Among 11 crystals that contain silicon, we are looking for one whose maximum zone-centre phonon frequency without LO shift is 385.52 cm⁻¹, to within 20.00 cm⁻¹. Each candidate is calculated in turn with SevenNet-l3i5 in SevenNet. The following table gives the known mean atomic mass for every candidate.

```json
[
  {"candidate": "SiCO4", "structure": "F-43m", "mean atomic mass (u)": 17.35},
  {"candidate": "Si2As2O", "structure": "Cmc2_1", "mean atomic mass (u)": 44.40},
  {"candidate": "Pt2SiGe", "structure": "P2_1/m", "mean atomic mass (u)": 122.72},
  {"candidate": "Ni3PtSi8", "structure": "P4/mmm", "mean atomic mass (u)": 49.65},
  {"candidate": "RuSi", "structure": "WC type", "mean atomic mass (u)": 64.58},
  {"candidate": "HfCoSi", "structure": "half-Heusler", "mean atomic mass (u)": 88.50},
  {"candidate": "Sc2CuSiN4", "structure": "P-6m2", "mean atomic mass (u)": 29.70},
  {"candidate": "SiTeO4", "structure": "Cmmm", "mean atomic mass (u)": 36.61},
  {"candidate": "ZrSiN2O", "structure": "Cc", "mean atomic mass (u)": 32.66},
  {"candidate": "Zr3Co3SiGe2", "structure": "P-6", "mean atomic mass (u)": 69.31},
  {"candidate": "Ta3Co3SiGe2", "structure": "P-6", "mean atomic mass (u)": 99.22}
]
```

When choosing among crystals that contain silicon, it helps that a higher mean atomic mass has mostly gone with a lower maximum zone-centre phonon frequency without LO shift in earlier results for such crystals. We let this guide the search.

Starting with Zr3Co3SiGe2, we find a maximum zone-centre phonon frequency without LO shift of 362.95 cm⁻¹.

We are too low, which points to a crystal with a lower mean atomic mass. With 64.58 u, RuSi fits, and it gives 397.20 cm⁻¹.

With that, this crystal meets the target of 385.52 cm⁻¹, and no further candidates need checking.